We want to know at which strain along [001] under uniaxial stress the mean nearest-neighbour distance of Al4Ga4P3N5 (Pm) comes to 2.0068 Å, allowing a deviation of 0.0006 Å. Calculations with PBE in VASP give the answer. You may choose only among -2.25, -1.5, -0.75 and 0 %, since no other settings can be run.

As a starting point, we take 0 %. The result is 2.0079 Å. At this point the value is too high. It is known that stretching a crystal usually moves its atoms apart, so the search moves to -0.75 %. The result there is 2.0049 Å. Neither -0.75 % nor 0 % gives a result within the tolerance, although 2.0068 Å lies between their results and no setting exists between them. Of the two, 0 % is closer, with 2.0079 Å. If we draw a straight line between the two results, it meets the target at about -0.27 %.